## Crystals that contain gallium screened for a target minimum direct gap

A crystal with a minimum direct gap of 0.668 eV (tolerance 0.100 eV) is sought among 10 crystals that contain gallium. Each candidate is calculated in turn, using WC in ABINIT 10.8.3. Prior to these calculations, all structures had been relaxed with PBE. Known mean atomic masses of the candidates:

| candidate | mean atomic mass (u) |
|---|---|
| AlGaIn2N4 (Cm) | 47.80 |
| Sc3GaO6 (R-3) | 30.06 |
| NbGaO4 (Cmmm) | 37.77 |
| Al3GaIn4N8 (Cm) | 45.13 |
| MgZnGa4O8 (F-43m) | 35.47 |
| Ga3InB4O12 (R32) | 27.96 |
| ScAlGa2O6 (R3) | 30.74 |
| GaN (zinc blende) | 41.87 |
| GaAlAs2 (P3m1) | 61.64 |
| LuAlGa2O6 (R3) | 43.74 |

For crystals that contain gallium, a higher mean atomic mass has mostly been found together with a smaller minimum direct gap in earlier results. The next candidate was selected on this basis. The first candidate is GaAlAs2. Its minimum direct gap comes out as 0.491 eV. To raise the value, AlGaIn2N4 is calculated (mean atomic mass 47.80 u, lower): 0.699 eV. This crystal is the one sought, and the search ends here.